### Looking among crystals that contain indium for one with a given longitudinal speed of sound

Here the task is to pick, out of 14 crystals that contain indium, one whose longitudinal speed of sound is 4.47 km/s, within 0.10 km/s. Each candidate is run separately with MACE-MPA-0+D3(BJ) in MACE.

Earlier calculations give the mean nearest-neighbour distance of every candidate, listed below.

| candidate | mean nearest-neighbour distance (Å) |
|---|---|
| YSc2In3N6 (C2/m) | 2.27 |
| NaCaIn3P4 (P-43m) | 2.64 |
| InSb (zinc blende) | 2.83 |
| ScInN2 (R3m) | 2.11 |
| Al2In2As3P (Pmm2) | 2.46 |
| In3AsPN (Cm) | 2.32 |
| LaGaIn2O6 (R3) | 2.08 |
| YInCO (P6_3mc) | 2.24 |
| MgSc4HfIn2O12 (C2) | 2.01 |
| Ba2InSbO6 (P4/mmm) | 2.20 |
| Al5In3O12 (P1) | 1.92 |
| AlIn7O12 (P1) | 2.08 |
| Li4Ga3InSe8 (R3m) | 2.41 |
| In2GeSnO7 (Cm) | 1.90 |

Earlier results for crystals that contain indium show that those with a larger mean nearest-neighbour distance mostly have a lower longitudinal speed of sound, which helps guide the choice.

For Li4Ga3InSe8, the first candidate, the calculation gives 3.59 km/s.

To bring the value up, Ba2InSbO6 is next, as its mean nearest-neighbour distance is smaller (2.20 Å). The result is 5.68 km/s.

Drawing a straight line through the last two points, the target sits near a mean nearest-neighbour distance of 2.32 Å. The closest remaining candidate is In3AsPN at 2.32 Å, which gives 4.41 km/s.

With that, the search is over, since this crystal meets the target within tolerance.